**Crystals that contain indium screened by shear modulus**

Target: a shear modulus of 75.95 GPa within 4.00 GPa. Candidates: 12 crystals that contain indium. Calculations: PET-OMAD-S, UPET 0.3.1, one at a time. The table lists the mean nearest-neighbour distance of each candidate as obtained in earlier calculations.

<table>
<tr><th>candidate</th><th>structure</th><th>mean nearest-neighbour distance (Å)</th></tr>
<tr><td>GaInAs2</td><td>P-4m2</td><td>2.514</td></tr>
<tr><td>AlIn4Sb5</td><td>I-4m2</td><td>2.777</td></tr>
<tr><td>Al4GaIn2N7</td><td>Imm2</td><td>1.934</td></tr>
<tr><td>InAg6Pb</td><td>P4/mmm</td><td>2.926</td></tr>
<tr><td>Sc6AlInN8</td><td>P2</td><td>2.181</td></tr>
<tr><td>Sc2InN3</td><td>I4/mmm</td><td>2.207</td></tr>
<tr><td>ScAlInN3</td><td>Cc</td><td>1.972</td></tr>
<tr><td>Ba3In2Cl2O5</td><td>I4/mmm</td><td>2.435</td></tr>
<tr><td>Al2In2SbAsP2</td><td>Pm</td><td>2.477</td></tr>
<tr><td>GaInB2N4</td><td>R3m</td><td>1.693</td></tr>
<tr><td>Al3Ga3In2N8</td><td>Pm</td><td>1.938</td></tr>
<tr><td>Ga4In4Bi4Sb3As</td><td>R3m</td><td>2.726</td></tr>
</table>

In earlier results for crystals that contain indium, the shear modulus is mostly lower where the mean nearest-neighbour distance is larger. This is used to select among the candidates.

1. First, Sc6AlInN8. Result: 137.72 GPa.
2. Since the last result is too high, the next candidate has a larger mean nearest-neighbour distance: AlIn4Sb5, at 2.777 Å, giving 20.96 GPa.
3. A straight line through the last two results puts the target at a mean nearest-neighbour distance of about 2.496 Å. Nearest among those left: GaInAs2 (2.514 Å), which gives 29.19 GPa.
4. Since the last result is too low, the next candidate has a smaller mean nearest-neighbour distance: Ba3In2Cl2O5, at 2.435 Å, giving 31.74 GPa.
5. Too low. Next candidate, smaller in mean nearest-neighbour distance: Sc2InN3 (2.207 Å), with 122.32 GPa.

The search stops here with no crystal found for the target of 75.95 GPa. By the rule of the search and the results so far, the mean nearest-neighbour distance must lie between 2.207 Å and 2.435 Å, but every untried candidate lies outside this range. The closest result was that of Ba3In2Cl2O5, 31.74 GPa. Total: five runs.